### Identifying a crystal with a specified transverse speed of sound among crystals of space group I4/mmm that contain ruthenium

The task is to identify, among 9 crystals of space group I4/mmm that contain ruthenium, one with a transverse speed of sound of 3.79 km/s within 0.06 km/s. Calculations with r2SCAN in the unnamed plane-wave code are carried out for one candidate at a time. Earlier calculations provide the mean nearest-neighbour distance for every candidate, as set out in the following table.

```
candidate   mean nearest-neighbour distance (Å)
Al4Co2AgRu                                2.480
ThRu2Ge2                                  2.611
Ru2Ge3                                    2.591
Ti3Ru2                                    2.644
Zr3RuN4                                   2.223
Al4Co2RhRu                                2.504
PtRhRu2                                   2.685
Ru8W                                      2.672
Al4Co2CuRu                                2.456
```

Among crystals of space group I4/mmm that contain ruthenium, earlier results indicate that a larger mean nearest-neighbour distance mostly goes with a lower transverse speed of sound. The selection of candidates is guided accordingly.

The search started from Ru8W, for which the calculated transverse speed of sound is 3.64 km/s. The result lies below the target. Accordingly, Ti3Ru2 was selected, whose mean nearest-neighbour distance of 2.644 Å is smaller. Its calculation yielded 3.65 km/s. A linear estimate from the last two results suggests a mean nearest-neighbour distance of roughly 2.252 Å. The closest remaining candidate is Zr3RuN4, with 2.223 Å, whose calculation yielded 3.84 km/s. This crystal is therefore the one sought, and the search is concluded after three runs.